The biaxial strain in the (010) plane at which Cd3Se3O10 (P2_1) reaches a given volume per atom

The question here is what biaxial strain in the (010) plane brings the volume per atom of Cd3Se3O10 (P2_1) to 14.07 Å³, within 0.04 Å³. Runs with PBEsol in VASP are used to find it. Calculations exist at -4.5, -3, -1.5 and 0 %. Settings in between were not run.

A first run is made at 0 %. It gives 14.34 Å³. Because stretching a crystal usually gives it more volume, a value that is too high tells us which side to search next. The next setting is −1.5 %, with a result of 14.07 Å³. This is within the tolerance, and the search ends after two runs.